### Screening crystals that contain titanium for a target formation energy

Target: a formation energy of −1.36 eV/atom, within 0.05 eV/atom, among 8 crystals that contain titanium. Candidates are calculated one at a time with PET-OMat-S in UPET.

The mean nearest-neighbour distance of each candidate is known from earlier calculations:

```
candidate,structure,mean nearest-neighbour distance (Å)
TiNbWN3,Imm2,2.1216
TiCo2W,P4/mmm,2.5907
Ti2PbCN2,P3m1,2.1542
Ti2PN,P4/mmm,2.3314
TiNiSiGe,Pm,2.4243
Ti4NbN5,I4/m,2.1118
ZrTi2,P6/mmm,2.8198
Ti3Ta3C4N2,P4mm,2.1680
```

The choice relies on earlier results for crystals that contain titanium: where the mean nearest-neighbour distance is larger, the formation energy is mostly higher. Starting with ZrTi2, the calculation gives 0.03 eV/atom. Too high. Next is Ti2PbCN2, with the smaller mean nearest-neighbour distance of 2.1542 Å, giving −0.55 eV/atom. Above target. Ti4NbN5, whose mean nearest-neighbour distance is smaller at 2.1118 Å, gives −1.61 eV/atom. Below target. TiNbWN3, whose mean nearest-neighbour distance is larger at 2.1216 Å, gives −0.89 eV/atom. Outcome: no match. Expected mean nearest-neighbour distance: 2.1118 Å to 2.1216 Å, based on results to date and the rule guiding the search. Untried candidates in this interval: none. Closest: Ti4NbN5, at −1.61 eV/atom. Total: four runs.